Among 10 crystals of space group Cmm2, the search is for one with a volume per atom of 28.4 Å³ within 0.5 Å³, using r2SCAN calculations in VASP, one candidate at a time.

For every candidate, the known mean atomic mass is given in the following table.

\begin{tabular}{lr}
\hline
candidate & mean atomic mass (u) \\
\hline
AlIn3Sb2N2 & 80.37 \\
Zr2NbVO8 & 37.86 \\
AlIn3P2N2 & 57.68 \\
ZnSn2O3 & 58.47 \\
Hf2WMoSi8 & 71.79 \\
NbVIr2O8 & 54.69 \\
Hf2SiSnO8 & 52.65 \\
Hf2NbVO8 & 52.40 \\
Ti2NbVO8 & 30.63 \\
AlIn3Sb2P2 & 84.61 \\
\hline
\end{tabular}

In earlier results for crystals of space group Cmm2, the volume per atom is mostly larger where the mean atomic mass is higher. This is used to choose the next candidate. For Zr2NbVO8, the first candidate, the volume per atom comes out as 12.0 Å³. Since the result is below the target, the next candidate has a higher mean atomic mass. The choice is AlIn3Sb2P2 (84.61 u), which gives 28.7 Å³. That value lies close enough to 28.4 Å³, and this crystal ends the search after two runs.